At which pressure does the volume per atom of Ti2CS (P6_3/mmc) reach 11.88 Å³, within 0.03 Å³? Calculations with r2SCAN in the unnamed plane-wave code are used to find out. For this, the options are 0, 2.5, 5 and 10 GPa, with nothing outside that list.

Run one is at 0 GPa and comes out at 12.46 Å³. So far the result is too high, and pressure lowers the volume per atom. That points to 2.5 GPa, and the run there gives 12.30 Å³.

Using a straight line through the two latest runs, the estimate is about 9.1 GPa. The nearest setting available is 10 GPa. Result: 11.88 Å³. This is close enough to 11.88 Å³, and the search ends.